Using PBEsol in GPAW, the volume per atom of SnPb2Se2S (Immm) is calculated at several values of the strain along [100] under uniaxial stress until it comes to 26.85 Å³, within 0.01 Å³. The calculations are limited to -1.5, -0.75, 0, +0.75 and +1.5 %, and no other settings are possible.

A first calculation at 0 % gives 26.71 Å³.

The value so far is too low. Since stretching a crystal usually gives it more volume, the next setting should lie on the side that corrects this, so the next run uses +0.75 %. It gives 26.78 Å³.

From the last two results, a straight line meets the target at roughly +1.50 %. The run at +1.5 %, the closest available, gives 26.85 Å³.

That is close enough to the target 26.85 Å³, and the search ends after three runs.

The following table sets out each of these runs in the order in which it was made.

| strain (%) | volume per atom (Å³) |
|---|---|
| 0 | 26.71 |
| 0.75 | 26.78 |
| 1.5 | 26.85 |